There are 9 crystals of two elements to choose from. The target is a longitudinal speed of sound of 5.18 km/s, with a tolerance of 0.07 km/s. The candidates are calculated one after another with MACE-MPA-0 in MACE.

The next table shows one value per candidate. It is the mean nearest-neighbour distance, taken from earlier calculations.

```
candidate         mean nearest-neighbour distance (Å)
Y2O3 (C2/m)                                     2.251
YZn (CsCl type)                                 3.097
LaMg (CsCl type)                                3.433
Mn3Co5 (P3m1)                                   2.427
Fe2Pd (I4/mmm)                                  2.614
Nb3Pt (Pm-3n)                                   2.674
CoCu5 (C2/m)                                    2.542
AuPt (P4/mmm)                                   2.859
NiW (P4/mmm)                                    2.650
```

The choice of candidate follows earlier results. For crystals of two elements, the longitudinal speed of sound mostly falls as the mean nearest-neighbour distance rises. First, Fe2Pd is calculated. The result is 4.85 km/s. The result falls short of the target. The next crystal needs a smaller mean nearest-neighbour distance. CoCu5 fits this with 2.542 Å. Its result is 4.88 km/s. The value lies below the target. A crystal with a smaller mean nearest-neighbour distance is therefore next. This is Mn3Co5, at 2.427 Å. The result is 5.65 km/s. After three runs, no matching crystal was found. The search rule and the earlier results set the expected mean nearest-neighbour distance between 2.427 Å and 2.542 Å. However, no untried candidate has a mean nearest-neighbour distance in this interval. The nearest result belongs to CoCu5, with a value of 4.88 km/s.